Effect of biaxial strain in the (0001) plane on the density of Ga2SeS (P-6m2)

At which biaxial strain in the (0001) plane does the density of Ga2SeS (P-6m2) reach 4.64 g/cm³, within 0.01 g/cm³? Calculations with PBE+D3(BJ) in VASP answer this. The data set covers -1.5, -1, -0.5 and 0 % and no other settings.

We start at 0 %. This gives 4.54 g/cm³. Because stretching a crystal usually lowers its density, a value that is too low calls for a move to −0.5 %. The run with −0.5 % gives 4.57 g/cm³. The last two runs give a linear estimate of about −1.67 %. The next run is at −1.5 %, the nearest available setting. It gives 4.64 g/cm³. The target is met within the tolerance. The search ends after three runs.

Each run described above appears in the table below, in order.

| strain (%) | density (g/cm³) |
|---|---|
| 0 | 4.54 |
| −0.5 | 4.57 |
| −1.5 | 4.64 |